**Which of the crystals of space group P3m1 that contain sulfur has the wanted band gap**

Which of 10 crystals of space group P3m1 that contain sulfur has a band gap of 3.0 eV, within 0.1 eV? To find out, I calculated the band gap with LDA in FLEUR for one candidate after another. The structures used here had already been relaxed with PBE. The mean atomic mass of each candidate was already known. I list it below.

```
candidate  mean atomic mass (u)
Zn2SeS                    60.45
CdZnS2                    60.48
Zn5HgTeS5                 67.95
Mg2SeS                    39.91
ZnCd2S3                   64.40
NaCoCuS2                  41.92
MgCdSeS                   61.94
CdHgS2                    94.28
GaCuS2                    49.35
MgS                       28.18
```

I chose candidates using a trend from earlier results for crystals of space group P3m1 that contain sulfur. Within this group, a higher mean atomic mass is mostly accompanied by a smaller band gap.

I started with MgCdSeS, whose band gap came out as 0.9 eV. The value lies below the target, so I went on to MgS, whose mean atomic mass is lower (28.18 u). It gave 3.1 eV. With this result within the tolerance, the search is over after two runs, and this is the crystal I was after.